**Finding a target minimum direct gap among crystals that contain selenium**

The goal is a minimum direct gap of 0.6 eV, with a tolerance of 0.1 eV. We go through 11 crystals that contain selenium one at a time and calculate the minimum direct gap with SOGGA in VASP.

The table below collects the mean nearest-neighbour distance of the candidates from earlier calculations.

| candidate | structure | mean nearest-neighbour distance (Å) |
|---|---|---|
| Al4SeC2S | I-4 | 2.0744 |
| Zn3CdSeS3 | R3m | 2.3625 |
| MgZn3SeS3 | R3m | 2.3523 |
| Mg2AlCuSe4 | I-42m | 2.4424 |
| Zn3Se2S | P3m1 | 2.3764 |
| Zn2CdSeS2 | I-4m2 | 2.3783 |
| MgZn2SeS2 | I-4m2 | 2.3664 |
| Pb3Te2Se | P-3m1 | 3.1241 |
| Zn2BeSeS2 | I-4m2 | 2.2445 |
| Zn3HgSeS3 | R3m | 2.3643 |
| CaCu2GeSe4 | I-42m | 2.4405 |

Among crystals that contain selenium, a larger mean nearest-neighbour distance mostly goes with a smaller minimum direct gap, according to earlier results. The search uses this to choose among the candidates.

1. First, we calculate Zn2BeSeS2 and obtain 2.4 eV.
2. To bring the result down toward the target, we choose a larger mean nearest-neighbour distance: Pb3Te2Se with 3.1241 Å, giving 0.4 eV.
3. This is too low, so the next candidate has a smaller mean nearest-neighbour distance: Mg2AlCuSe4, at 2.4424 Å. It gives 1.4 eV.

The search ends here without a match. The results so far and the search rule place the wanted crystal at mean nearest-neighbour distance between 2.4424 Å and 3.1241 Å, but none of the untried candidates falls in that range. The closest result is that of Pb3Te2Se, at 0.4 eV.